Sought here is a crystal among 8 crystals of two elements with a mean nearest-neighbour distance of 2.487 Å, within 0.020 Å. Values come from PW91 in VASP, one candidate at a time.

For guidance, the known mean atomic mass of each candidate appears in the following table.

```
candidate           mean atomic mass (u)
MoN (NiAs type)                       55
HgS (zinc blende)                    116
Ti3Zn (Cu3Au type)                    52
PbSe (rock salt)                     143
RuW (P4/mmm)                         142
CuCl (wurtzite)                       49
Si2Sn (P6/mmm)                        58
Y2C (R-3m)                            63
```

Guiding the choice is a trend from earlier results for crystals of two elements: those with a higher mean atomic mass mostly have a larger mean nearest-neighbour distance.

Starting with CuCl gives 2.331 Å.

That is too low, so a crystal with a higher mean atomic mass is next: Y2C, whose mean atomic mass is 63 u. It gives 2.478 Å.

This is the crystal that was looked for. It meets 2.487 Å, and the search needed two runs.